So here's the problem: for GaB2P3 (Cmc2_1), what biaxial strain in the (100) plane gives a minimum direct gap of 1.109 eV, to within 0.020 eV? We'll work it out with HSE06@PBE calculations in GPAW. Just so it's clear, the relaxation of the structures was done earlier, with PBE. Runs exist for -1.2, 0, +1.2 and +2.4 %. Those are the only settings we can pick from.

The first run, at 0 %, gives 1.231 eV. We're above the target, and from one run we can't see which way to go. The next run, at +2.4 %, gives 1.452 eV. If we draw a straight line through the last two runs, it reaches the target at about −1.3 %. The nearest setting we can use is −1.2 %, and that gives 1.096 eV. That meets the target of 1.109 eV within the tolerance. The search took three runs in total.